The target is a transverse strain of -0.25 % for AlCoCu4Ag2 (Pmm2), with a tolerance of 0.05 %. Runs with PET-OMat-S in UPET are made at different values of the strain along [010] under uniaxial stress until it is met. No settings other than -1.5, -0.75, +0.75 and +1.5 % can be run.

The first setting tried is -0.75 %. It gives 0.24 %. Because a crystal that is stretched in one direction usually shrinks across it, the search can respond to a value that is too high in a definite way. It continues with +1.5 %. That run gives -0.51 %.

A straight line through the last two runs reaches the target at about +0.72 %. The nearest available setting is +0.75 %, which gives -0.25 %. This result is within the tolerance. No further run is needed.

The complete sequence of runs is given in the table that follows.

```
strain (%)  transverse strain (%)
-0.75                        0.24
1.5                         -0.51
0.75                        -0.25
```